The question is at which biaxial strain in the (0001) plane the minimum direct gap of SnC (P6_3mc) reaches 0.67 eV, within 0.02 eV. I answered it with r2SCAN calculations in VASP 6.6.1. For reference, the setup only allows runs at 0, +1, +2 and +3 %.

The first setting tried is 0 %, which gives 1.07 eV.

That first value was too high, and because it came from the setting at the edge of the range, there's just one direction left to try. +2 % came next and gave 0.83 eV.

Going by a straight line through the previous two points, the target should be near +3.3 %. At +3 %, the nearest setting on offer, the result is 0.68 eV.

That's within the tolerance, so the search is done.

For reference, this table lists every run from above in the order they were done.

```
strain (%)  minimum direct gap (eV)
0                              1.07
2                              0.83
3                              0.68
```